**Screening crystals with the Heusler structure for a wanted Fermi velocity**

Which of these 10 crystals with the Heusler structure has a Fermi velocity of 4.6 ×10⁵ m/s, give or take 0.3 ×10⁵ m/s? We go through them one by one, computing the Fermi velocity with WC in Elk 10.4.9. The crystal structures were relaxed beforehand with PBEsol, and these calculations start from those structures. Here is the mean atomic mass for each candidate, known before we start:

\begin{tabular}{lr}
\hline
candidate & mean atomic mass (u) \\
\hline
NaSrHg2 & 128 \\
MnFe2Si & 49 \\
SrCdHg2 & 150 \\
TaNbSi2 & 83 \\
TaNbAl2 & 82 \\
LiPd2Sn & 85 \\
MnNi2Si & 50 \\
CdAg2Au & 131 \\
LiAg2Sn & 85 \\
LiCdAg2 & 84 \\
\hline
\end{tabular}

What guides the choice is a trend in earlier results for crystals with the Heusler structure: where the mean atomic mass is higher, the Fermi velocity is mostly higher too.

First up is MnNi2Si, which gives 3.8 ×10⁵ m/s. We're below the target, so we pick TaNbAl2, whose mean atomic mass of 82 u is higher. That gives 4.1 ×10⁵ m/s. The linear estimate from the last two results is a mean atomic mass of about 135 u. Of those left, CdAg2Au is nearest, with 131 u, and it comes out at 13.6 ×10⁵ m/s. We're above the target, so we pick TaNbSi2, whose mean atomic mass of 83 u is lower. That gives 4.8 ×10⁵ m/s. This is the one we wanted, and the search ends after four runs.